# Searching crystals of space group Cm for a target minimum direct gap

The task is to find, among 11 crystals of space group Cm, the one with a minimum direct gap of 2.6 eV within 0.1 eV. Calculations with GLLB-SC in GPAW treat the candidates one by one. The crystal structures come from an earlier relaxation with a different method, PBE+D3(BJ). For every candidate, the mean atomic mass is already known and appears in the table.

| candidate | mean atomic mass (u) |
|---|---|
| Ga3Te2Se | 90.6 |
| As4P3Br3 | 63.2 |
| ScSb3Te5Se | 112.7 |
| MgCdBr2Cl2 | 61.2 |
| ScB7N8 | 14.5 |
| WMo4S10 | 59.2 |
| Ga2TeSe | 86.5 |
| Bi3SbTe4Se2 | 141.7 |
| Mo2TeSe3 | 92.7 |
| Bi2Sb2Te3S3 | 114.0 |
| WMoTe4 | 131.7 |

Among crystals of space group Cm, a higher mean atomic mass mostly goes with a smaller minimum direct gap, according to earlier results. The search uses this to choose candidates.

Ga3Te2Se comes first and gives 1.2 eV. The value is too low, so WMo4S10, with a lower mean atomic mass of 59.2 u, comes next and gives 1.7 eV. That is too low, so the next candidate has a lower mean atomic mass: ScB7N8, with a mean atomic mass of 14.5 u. It gives 2.6 eV. This matches the target of 2.6 eV, and the search ends after three runs.